# Selecting from films that contain titanium by electron affinity

Among 8 films that contain titanium, the search looks for an electron affinity of 3.463 eV, within 0.100 eV. Each candidate receives its own calculation with PBE+U in SIESTA 5.4.2. Before these calculations, a relaxation with PBEsol fixed the crystal structures.

For each candidate, the band gap is already known from earlier calculations:

```
candidate       crystal structure                     film  band gap (eV)
TiGeO4(010)                  Cmmm                    9.6 Å           1.12
Sr2HfTiO6(100)               I4/m                    5.6 Å           3.89
ZrTiO4(100)                  C2/m                   15.2 Å           2.17
Ti5Se2O8(001)                   –  12 Å, Se at the surface           0.75
Ti5S2O8(001)                    –   12 Å, S at the surface           1.24
Sr2ZrTiO6(100)               I4/m                   11.2 Å           3.22
HfTiO4(100)                  C2/m                   10.0 Å           2.32
TiO2(110)                  rutile                    9.7 Å           1.75
```

The search relies on a trend from earlier results for films that contain titanium: where the band gap is larger, the electron affinity is mostly smaller.

The first candidate is Sr2ZrTiO6(100). Its electron affinity is 2.673 eV. Too low. A candidate with a smaller band gap follows, namely HfTiO4(100) at 2.32 eV, and yields 3.289 eV. The last two results, joined by a straight line, point to a band gap of about 2.07 eV. ZrTiO4(100) (2.17 eV) lies nearest and gives 3.401 eV. The search ends here, after three runs, with this crystal as the answer.